Adjusting pressure to set the Fermi velocity of ReO3 (ReO3 type)

For ReO3 (ReO3 type), the pressure giving a Fermi velocity of 8.74 ×10⁵ m/s, within 0.03 ×10⁵ m/s, was sought. The runs used optB88-vdW in CP2K. Runs were available for 0, 5, 10 and 15 GPa, and only for these.

At 0 GPa, the starting point, the result was 8.56 ×10⁵ m/s.

The first run used a setting at one end of the range and gave a value that was too low. The search therefore moved to the only side left and tried 5 GPa, which gave 8.74 ×10⁵ m/s. The result lay within the tolerance of the target, so no further runs were made.